Among 13 films with (100) faces that contain arsenic, one with an ionisation energy within 0.050 eV of 4.863 eV is sought. Calculations with PBE in VASP 6.6.1 are run for one candidate at a time.

Earlier calculations give the mean nearest-neighbour distance for every candidate, as listed here.

```json
[
  {"candidate": "Al2GaSb2As(100)", "crystal structure": "Imm2", "film": "10.7 Å", "mean nearest-neighbour distance (Å)": 2.545},
  {"candidate": "Ga3BiAs2(100)", "crystal structure": "I-4m2", "film": "8.5 Å", "mean nearest-neighbour distance (Å)": 2.531},
  {"candidate": "Al4GaAs2P3(100)", "crystal structure": "Imm2", "film": "7.9 Å", "mean nearest-neighbour distance (Å)": 2.373},
  {"candidate": "GaIn2As2P(100)", "crystal structure": "I-4m2", "film": "4.2 Å", "mean nearest-neighbour distance (Å)": 2.490},
  {"candidate": "Al2GaAs2P(100)", "crystal structure": "I-4m2", "film": "6.0 Å", "mean nearest-neighbour distance (Å)": 2.420},
  {"candidate": "Al3SbAs2(100)", "crystal structure": "I-4m2", "film": "4.2 Å", "mean nearest-neighbour distance (Å)": 2.461},
  {"candidate": "Al2GaAsN2(100)", "crystal structure": "P2_1", "film": "5.2 Å", "mean nearest-neighbour distance (Å)": 1.968},
  {"candidate": "Tl2Ag2AsCl(100)", "crystal structure": "Pmn2_1", "film": "9.2 Å", "mean nearest-neighbour distance (Å)": 2.681},
  {"candidate": "Al6Ga4As5P5(100)", "crystal structure": "–", "film": "8 Å, P at the surface", "mean nearest-neighbour distance (Å)": 2.394},
  {"candidate": "In3Sb2As(100)", "crystal structure": "Imm2", "film": "4.6 Å", "mean nearest-neighbour distance (Å)": 2.707},
  {"candidate": "LiMnAsO4(100)", "crystal structure": "I-4", "film": "5.0 Å", "mean nearest-neighbour distance (Å)": 1.779},
  {"candidate": "In5As4P(100)", "crystal structure": "I-4m2", "film": "4.3 Å", "mean nearest-neighbour distance (Å)": 2.596},
  {"candidate": "In5AsP4(100)", "crystal structure": "I-4m2", "film": "6.4 Å", "mean nearest-neighbour distance (Å)": 2.577}
]
```

Earlier results for films with (100) faces that contain arsenic show that those with a larger mean nearest-neighbour distance mostly have a lower ionisation energy. This guides the choice of candidates. A first calculation for Al4GaAs2P3(100) yields an ionisation energy of 5.518 eV. That is too high, so a crystal with a larger mean nearest-neighbour distance comes next: In3Sb2As(100), with 2.707 Å. It gives 4.897 eV. This crystal is the one that was looked for, found after two runs.